Searching crystals that contain oxygen for a given density

Here's the question. We have 9 crystals that contain oxygen. Which one has a density of 3.401 g/cm³, within 0.100 g/cm³? We calculate the density with PBE in VASP, one candidate at a time. For each candidate we already know the mean atomic mass. Here it is:

```
candidate  structure  mean atomic mass (u)
Li2PbO3         C2/c                 44.85
La2LuScO6         Cm                 59.37
ZnGeO3            Cm                 37.20
ZnPb2O3         Immm                 87.96
Sr2HfTiO6     P4/mmm                 49.76
AlHO2         Pmn2_1                 15.00
LaAl2GaO6         R3                 35.86
Ca3BiPO7        I4mm                 39.35
Ba2BiSbO6        R-3                 70.14
```

Earlier results on crystals that contain oxygen tell us something. Mean atomic masses and densities mostly rise together there. A higher mean atomic mass points to a higher density. That guides the search.

First candidate: La2LuScO6. Result: 6.238 g/cm³. Too high. So next we want a lower mean atomic mass. That's LaAl2GaO6, at 35.86 u. It gives 5.548 g/cm³. Above target. Next is AlHO2, whose mean atomic mass is lower, at 15.00 u. We get 3.432 g/cm³. That is within the tolerance of the target. So we have found it, after three runs.